Locating a prescribed Young's modulus among crystals with the rock-salt structure

We seek, among 13 crystals with the rock-salt structure, one whose Young's modulus is 198.54 GPa within 20.00 GPa, calculating the Young's modulus of one candidate at a time with PET-OMAD-S in UPET 0.3.1. Values of mean nearest-neighbour distance from earlier calculations are as follows.

| candidate | mean nearest-neighbour distance (Å) |
|---|---|
| RbI | 3.647 |
| ZnO | 2.134 |
| AlAs | 2.621 |
| AlN | 2.024 |
| ZrP | 2.617 |
| BN | 1.741 |
| InN | 2.326 |
| KI | 3.503 |
| HgTe | 3.000 |
| AgBr | 2.838 |
| GaN | 2.111 |
| RbF | 2.806 |
| TiP | 2.465 |

Trend for crystals with the rock-salt structure from earlier results: larger mean nearest-neighbour distance, mostly lower Young's modulus. The candidates are chosen accordingly.

First, RbF. Result: 38.10 GPa. Since the last result is too low, the next candidate has a smaller mean nearest-neighbour distance: TiP, at 2.465 Å, giving 192.80 GPa. This crystal is the one sought, and the search ends.